For Bi2S3 (R-3m), the biaxial strain in the (0001) plane is sought at which the density equals 6.451 g/cm³ within a tolerance of 0.009 g/cm³. The calculations are done with r2SCAN+D4 in VASP. Runs are possible at -1.5, -0.75, 0, +0.75 and +1.5 %, and at no intermediate or other setting.

The initial calculation at 0 % yields 6.492 g/cm³. It is known that stretching a crystal usually lowers its density. As the value so far is too high, the next setting lies on the side this indicates, and the run at +0.75 % gives 6.447 g/cm³. This lies within the tolerance of the target value, and no further runs are needed.